**Search for the strain along [0001] under uniaxial stress that gives Hg4Te2SeS (P3m1) a target mean nearest-neighbour distance**

At which strain along [0001] under uniaxial stress does Hg4Te2SeS (P3m1) have a mean nearest-neighbour distance of 2.7446 Å? A deviation of up to 0.0005 Å is accepted. The search uses PBE calculations run in Quantum ESPRESSO. The set of accessible settings is limited to 0, +0.8, +1.6 and +2.4 %.

At +0.8 %, the first run gives 2.7377 Å. The last result was too low. It follows from physics that stretching a crystal usually moves its atoms apart. The search accordingly proceeds to +2.4 %. The run gives 2.7443 Å. This lies within the tolerance. The search ends after two runs.